Which of 8 crystals that contain tantalum reaches a volume per atom of 16.217 Å³ within 0.300 Å³? We answer this by calculating each candidate in turn with MACE-MPA-0 in MACE 0.3.16. The following table lists the mean atomic mass, known beforehand for every candidate.

```
candidate         mean atomic mass (u)
TaNb3V2N6 (P3m1)                 53.80
Li2TaVO6 (R-3)                   34.18
TaNbC2 (Pm)                      74.47
TaGe (rock salt)                126.79
ZrTaN2 (P4/mmm)                  75.05
TaVIn2O8 (Amm2)                  49.13
TaAlO4 (I4_1/a)                  45.32
TaAl (P4/mmm)                   103.97
```

Earlier results for crystals that contain tantalum show that those with a higher mean atomic mass mostly have a larger volume per atom. This guides the choice of candidates.

For TaNb3V2N6, the first candidate, we obtain a volume per atom of 10.253 Å³. The value falls short, so we move to TaGe, with a higher mean atomic mass of 126.79 u. It returns 17.901 Å³. A linear estimate from the last two results suggests a mean atomic mass of about 110.72 u. Among those left, TaAl is closest with 103.97 u. Its result is 16.666 Å³. Since the value lies above the target, we choose a lower mean atomic mass and calculate ZrTaN2 (75.05 u), which gives 11.563 Å³. The screening stops at this point. For the target of 16.217 Å³, the results so far and the guiding rule call for a mean atomic mass between 75.05 u and 103.97 u. None of the candidates still untried lies in that interval. Of the crystals computed, TaAl comes closest, with 16.666 Å³.